The aim is to find the pressure at which HfO2 (P2_1/c) has a lattice parameter c of 5.10 Å (tolerance 0.01 Å). Calculations were run with SevenNet-l3i5 in SevenNet 0.13.0. The available settings are limited to 0, 3, 6 and 12 GPa.

Run 1 is at 0 GPa and gives 5.32 Å. It is known that pressure usually shortens the lattice parameters. As the value at this point was too high, 6 GPa was chosen next and returned 5.22 Å. Drawing a straight line through the last two results puts the target near 13.2 GPa. At 12 GPa, the nearest setting available, the value is 5.10 Å. That lies close enough to 5.10 Å, and the search stops after three runs.